Search over biaxial strain in the (001) plane for a target band gap in Cs2HgF4 (I4/mmm)

At which biaxial strain in the (001) plane does the band gap of Cs2HgF4 (I4/mmm) come to 1.627 eV, within 0.040 eV? This is determined by calculations with PBE in FLEUR MaX-R8.1. Structures used here come from an earlier relaxation with LDA. Runs can only be made at the following settings: -3, -1.5, 0, +1.5 and +3 %.

At +3 %, the first calculation yields 2.375 eV. With 0 %, the next run gives 2.058 eV. This follows from the first run, which used the outermost setting and returned a value that was too high, so only one side of the range was left to search. Fitting a straight line to the last two results puts the target near -4.1 %. A run at -3 %, the nearest available setting, yields 1.621 eV. This is within tolerance of the target, and the search ends.